# Setting the share of N replaced by P to obtain a target volume per atom for WN2 (P-6m2)

Our question concerns WN2 (P-6m2): what share of N replaced by P brings its volume per atom to 10.97 Å³, give or take 0.40 Å³? To find out, we run r2SCAN calculations in the unnamed plane-wave code. Keep in mind that runs are available only at 0, 25, 50, 75 and 100 %, so the answer has to be one of these values.

A first run at 50 % gives a value of 12.31 Å³.
This is too high, and from a single run we cannot tell which way to go, so we make a second run at 75 %. It gives 14.55 Å³.
A linear estimate from the last two runs puts the target at roughly 35 %. The nearest setting available is 25 %, which gives 11.01 Å³.
That meets the target of 10.97 Å³: at 25 % the value is 11.01 Å³, and the search ends after three runs.